The question for ZrMo3S8 (Pmm2) is at which biaxial strain in the (010) plane its mean nearest-neighbour distance reaches 2.4077 Å, within 0.0020 Å. We answer it with PBE+D3(BJ) calculations in GPAW. We cannot choose the setting freely, because runs are possible only at -2.4, -1.2, 0, +1.2 and +2.4 %.

A first calculation at -1.2 % yields 2.4155 Å. As stretching a crystal usually moves its atoms apart, and the present value is too high, the search moves towards -2.4 %. With this setting we obtain 2.4088 Å. This agrees with the target within the tolerance, which concludes the search.